Selecting from crystals of space group Cmmm by transverse speed of sound

Find which of 12 crystals of space group Cmmm has a transverse speed of sound within 0.10 km/s of 4.04 km/s. Each candidate is calculated in turn, using PBE in GPAW. The following table lists the mean nearest-neighbour distance for each candidate, taken from earlier calculations.

```json
[
  {"candidate": "TaAl", "mean nearest-neighbour distance (Å)": 2.831},
  {"candidate": "TiSnO4", "mean nearest-neighbour distance (Å)": 2.001},
  {"candidate": "TiSiO4", "mean nearest-neighbour distance (Å)": 1.845},
  {"candidate": "NbAl", "mean nearest-neighbour distance (Å)": 2.822},
  {"candidate": "SiGeO4", "mean nearest-neighbour distance (Å)": 1.829},
  {"candidate": "MgMnF4", "mean nearest-neighbour distance (Å)": 2.045},
  {"candidate": "TiGeO4", "mean nearest-neighbour distance (Å)": 1.931},
  {"candidate": "TaSi", "mean nearest-neighbour distance (Å)": 2.600},
  {"candidate": "GeSnO4", "mean nearest-neighbour distance (Å)": 1.952},
  {"candidate": "AlMo", "mean nearest-neighbour distance (Å)": 2.703},
  {"candidate": "Al3Cu", "mean nearest-neighbour distance (Å)": 2.746},
  {"candidate": "HfSiO4", "mean nearest-neighbour distance (Å)": 1.869}
]
```

We are guided by earlier results for crystals of space group Cmmm: where the mean nearest-neighbour distance is larger, the transverse speed of sound is mostly lower.

The calculation for NbAl, taken first, gives 3.44 km/s. The value is too low. Moving to a smaller mean nearest-neighbour distance, TaSi (2.600 Å) gives 2.84 km/s. Contrary to the rule of thumb, TaSi took the result further from the target. The mean nearest-neighbour distance alone does not decide the matter, and we go on. Since the value falls short of the target, we choose a smaller mean nearest-neighbour distance: MgMnF4 (2.045 Å), which gives 3.20 km/s. Too low, so SiGeO4 is tried next, with its smaller mean nearest-neighbour distance of 1.829 Å. Result: 5.57 km/s. Linearly, the target corresponds to a mean nearest-neighbour distance of about 1.968 Å. Among the remaining crystals, GeSnO4, with 1.952 Å, is nearest. It gives 4.00 km/s. We have found the crystal matching 4.04 km/s, after five runs.